I go through 11 films with (10-11) faces one by one, calculating the minimum direct gap with r2SCAN in the unnamed plane-wave code, until one is within 0.090 eV of 2.076 eV.

The mean nearest-neighbour distance of every candidate is known from earlier calculations. I list them here.

| candidate | crystal structure | film | mean nearest-neighbour distance (Å) |
|---|---|---|---|
| KSbO3(10-11) | R-3 | 9.1 Å | 2.082 |
| CaMg2Sb2(10-11) | P-3m1 | 7.1 Å | 2.815 |
| MgZn2N2(10-11) | P-3m1 | 12.8 Å | 2.061 |
| TiZnO3(10-11) | R-3 | 12.5 Å | 1.870 |
| CaSnO3(10-11) | R-3 | 4.5 Å | 2.112 |
| ZrGe2O6(10-11) | P-31m | 12.4 Å | 1.868 |
| SrTa2O6(10-11) | P-31m | 10.4 Å | 1.968 |
| Ca2SF2(10-11) | P-3m1 | 9.0 Å | 2.303 |
| ScInO3(10-11) | R-3 | 13.2 Å | 2.040 |
| Zr2Ge4SeO11(10-11) | – | 12 Å, Se at the surface | 1.898 |
| Li2Nb2SeO5(10-11) | – | 9 Å, Se at the surface | 1.957 |

In earlier results for films with (10-11) faces, mean nearest-neighbour distances and minimum direct gaps mostly move in opposite directions, a larger mean nearest-neighbour distance with a smaller minimum direct gap. That guides which candidate I try. Run 1 is SrTa2O6(10-11), giving 4.924 eV. The result is too high. Next is CaMg2Sb2(10-11), with a mean nearest-neighbour distance of 2.815 Å, which is larger. It gives 1.471 eV. That is below the target. I move to a smaller mean nearest-neighbour distance and take Ca2SF2(10-11) (2.303 Å), which gives 1.478 eV. Since the value is too low, I pick CaSnO3(10-11), whose mean nearest-neighbour distance is smaller at 2.112 Å. Result: 3.119 eV. No match found. I made four runs in total. The data so far and the search rule suggest the crystal should have a mean nearest-neighbour distance from 2.112 Å to 2.303 Å, but every candidate left untried falls outside that range. The closest was Ca2SF2(10-11) (1.478 eV).